The goal is the biaxial strain in the (001) plane at which AlCuAgPt (Pmmm) has a density of 11.347 g/cm³, to within 0.020 g/cm³. Runs use PBEsol in GPAW. Runs are only possible at the settings -1, 0, +1 and +2 %.

The search begins at +2 %, with a result of 11.299 g/cm³.

Stretching a crystal usually lowers its density. With the value so far too low, the search continues at +1 %, which yields 11.383 g/cm³. The closest result is 11.383 g/cm³ for +1 %, which is still outside the tolerance. Its neighbour setting gives a result on the other side of 11.347 g/cm³, so the target lies between +1 % and +2 %. A straight line through both results crosses the target at about +1.4 %.